## Finding a crystal with a set elastic constant C11 among crystals of space group P-3m1

One of 11 crystals of space group P-3m1 is wanted whose elastic constant C11 is 68 GPa within 10 GPa. The elastic constant C11 comes from WC runs in SIESTA, one crystal per run.

Table: mean nearest-neighbour distance of each candidate, from earlier calculations.

```
candidate   mean nearest-neighbour distance (Å)
CaMg2Sb2                                  2.935
CaMg2As2                                  2.736
HgPb2Te3                                  3.127
Mg3SO2                                    2.261
Sr3ZrTi2O9                                2.121
Pb3Te2S                                   3.114
CaMg2Bi2                                  3.009
YIn2N3                                    2.371
CaMg2N2                                   2.221
ScInCu2O4                                 1.910
CuPtSn2                                   2.671
```

In earlier results for crystals of space group P-3m1, mean nearest-neighbour distances and elastic constants C11 mostly move in opposite directions: a larger mean nearest-neighbour distance, a lower elastic constant C11. The selection follows this trend. The first candidate is CaMg2Sb2, with an elastic constant C11 of 83 GPa. Too high, so next comes a crystal with a larger mean nearest-neighbour distance: CaMg2Bi2, at 3.009 Å. It gives 74 GPa. The crystal fits the target 68 GPa. The search is finished.